We want the volume per atom of Ag (fcc) to be 14.52 Å³, give or take 0.10 Å³. The setting we change is the share of Ag replaced by Pd. Each run is a PBEsol calculation in VASP. The calculations can be done at 0, 25, 50, 75 and 100 %. No other settings are available.

Our first setting is 75 %. It gives 14.98 Å³.

The result is too high. To see which way to go, we need a second run. At 100 % we get 14.52 Å³.

The search ends here, after two runs, since this result meets the target within the tolerance.